We sought the share of W replaced by Nb at which the mean nearest-neighbour distance of W3MoSe2S6 (single layer) reaches 2.4543 Å within 0.0020 Å, using MACE-MPA-0 calculations in MACE 0.3.16. Calculations are available only at the following settings: 0, 33.3, 66.7 and 100 %.

The first run, at 0 %, gives 2.4361 Å. The first run used the extreme setting and returned a value that was too low. This left settings on a single side of it, of which 33.3 % was tried next. The result was 2.4444 Å. The straight line through the last two points meets the target at roughly 73 %. We therefore ran 66.7 %, the nearest available setting, and obtained 2.4552 Å. The result is within the tolerance, so no further runs were required.